## Formation energy of crystals that contain cobalt: screening for a target value

Which of 12 crystals that contain cobalt has a formation energy of -0.977 eV/atom, within 0.060 eV/atom? The formation energy is calculated with LDA in CP2K, one candidate at a time.

The mean atomic mass, already known, is listed for each candidate:

| candidate | structure | mean atomic mass (u) |
|---|---|---|
| Al3Co2Ag | P2/m | 51.1 |
| ScCoTeSe | P3m1 | 77.6 |
| NaCoO2 | R-3m | 28.5 |
| Co3Ni3Sn4TeS3 | Cm | 75.1 |
| Sc3CoC4 | Immm | 30.2 |
| ZnCoAsBr | R3m | 69.8 |
| Co2PF | R-3m | 42.0 |
| CoNi3Ge8 | P4/mmm | 68.0 |
| CoNi3Si8 | C2/m | 38.3 |
| CoAsO3 | P4mm | 36.4 |
| FeCoSb4 | Fdd2 | 100.3 |
| CaCo2O4 | Cmcm | 31.7 |

For crystals that contain cobalt, a higher mean atomic mass has mostly been found together with a higher formation energy in earlier results. The next candidate was selected on this basis.

1. Co2PF is calculated first: -0.654 eV/atom.
2. Since the result is too high, NaCoO2 follows, its mean atomic mass being lower at 28.5 u. It gives -1.590 eV/atom.
3. Linear estimate: mean atomic mass about 37.3 u. The closest remaining candidate is CoAsO3, at 36.4 u. Result: -0.954 eV/atom.

With this result the search ends, since this crystal is the one being looked for.